The aim is to find the biaxial strain in its plane at which the mean nearest-neighbour distance of W2Mo2SeS7 (single layer) reaches 2.4189 Å, within 0.0010 Å. This is determined by a series of Stillinger-Weber calculations in LAMMPS. Within this study, a crystal can be evaluated at 0, +0.5, +1 and +2 % only.

The first run, at 0 %, gives 2.3939 Å.

The result up to this point is too low. Given that stretching a crystal usually moves its atoms apart, the setting +1 % is examined next. It gives 2.4065 Å.

A linear estimate from the two latest runs gives approximately +1.98 %. The nearest available setting is +2 %, where the result is 2.4191 Å.

The target of 2.4189 Å is thereby met within the tolerance, and the search stops here.